AlInO3 (R3c): the biaxial strain in the (0001) plane that gives a volume per atom of 10.75 Å³ within 0.03 Å³ is sought. Each run uses PBE in VASP. The available settings are -2, -1, 0, +1 and +2 %, and no others can be run.

Starting at +2 %: 10.83 Å³. As stretching a crystal usually gives it more volume, a value that is too high calls for a step toward 0 %. That run gives 10.55 Å³. Straight-line estimate: +1.4 %. Next run at +1 %, the nearest available, returns 10.69 Å³. The search ends without a match. The target of 10.75 Å³ falls between the results for +1 % and +2 %, two neighbouring settings, and both miss the tolerance. +1 % comes closest, with 10.69 Å³. Linear interpolation puts the target near +1.4 %.

Below is each run from this entry, listed in the order it was made.

| strain (%) | volume per atom (Å³) |
|---|---|
| 2 | 10.83 |
| 0 | 10.55 |
| 1 | 10.69 |